# Biaxial strain in the (001) plane and the density of K2Se (antifluorite)

The target is a density of 2.35 g/cm³ for K2Se (antifluorite), within 0.01 g/cm³. To find the biaxial strain in the (001) plane that gives it, runs with r2SCAN+D4 in VASP were made. For this search, the permitted settings are -1.6, -0.8, 0, +0.8 and +1.6 % and no others.

Starting at 0 %, the calculation yields 2.32 g/cm³.

It is known that stretching a crystal usually lowers its density. As the current value is too low, the next setting is −0.8 %, and it gives 2.35 g/cm³.

Since the result falls within the tolerance of the target, the search ends.